Question: which of 9 crystals of space group Cm has a bulk modulus of 221 GPa, within 7 GPa? The bulk modulus is calculated for one candidate at a time with PET-OMat-S in UPET.

Candidates and their mean nearest-neighbour distance from prior calculations:

```
candidate	mean nearest-neighbour distance (Å)
YInN2	2.363
Sr2Ca2LiGaAs4	2.740
Sn4TeSe2S5	2.656
Ni8Si5Ge3	2.312
AlGa2InSb3As	2.625
Hf2Ti3B2C3	2.208
Zn4CdTe2Se2S	2.498
Ta3NbN4O4	1.965
TaNb2AsP2	2.558
```

For crystals of space group Cm, mean nearest-neighbour distance and bulk modulus have mostly moved in opposite directions in earlier results: a larger mean nearest-neighbour distance, a lower bulk modulus. Candidates are picked accordingly.

First run on TaNb2AsP2: 183 GPa. A smaller mean nearest-neighbour distance should raise the result. Candidate Zn4CdTe2Se2S (2.498 Å) gives 49 GPa. The result for Zn4CdTe2Se2S moved away from the target, against the rule of thumb. The mean nearest-neighbour distance is not all that counts. Being below the target, this result points to a crystal with a smaller mean nearest-neighbour distance. Ta3NbN4O4, whose mean nearest-neighbour distance is 1.965 Å, gives 221 GPa. That matches the target within tolerance. The search ends with this crystal.